Search for Ni2CuAg3Sn2 (Pm): at what strain along [001] under uniaxial stress is the volume per atom equal to 15.553 Å³, within 0.006 Å³? Each run is a PBEsol calculation in VASP 6.6.1. Runs are available only at -1, 0, +1 and +2 %.

The first run is at 0 %. It gives 15.508 Å³.

The value so far is too low. Since stretching a crystal usually gives it more volume, the next setting is +1 %. It gives 15.549 Å³.

This is within the tolerance. The search ends.